Dependence of the lattice parameter a of GeSe (rock salt) on pressure

Calculations with r2SCAN, performed in GPAW, were used to establish at which pressure the lattice parameter a of GeSe (rock salt) came to 5.567 Å within a tolerance of 0.005 Å. The calculations were restricted to 0, 1, 2 and 3 GPa, and no other settings were available.

At 3 GPa, the initial calculation yielded 5.526 Å. The current value was too low, and because pressure usually shortens the lattice parameters, the search turned to the side this implied. At 2 GPa the result was 5.550 Å.

Drawing a straight line through the two most recent results gave an estimate of about 1.3 GPa. At 1 GPa, the nearest setting available, the value was 5.576 Å. The search ended without a setting inside the tolerance. Results at the adjacent settings 1 GPa and 2 GPa bracketed the target of 5.567 Å, with 1 GPa the closer at 5.576 Å. Interpolating linearly, the target would have been reached at roughly 1.3 GPa.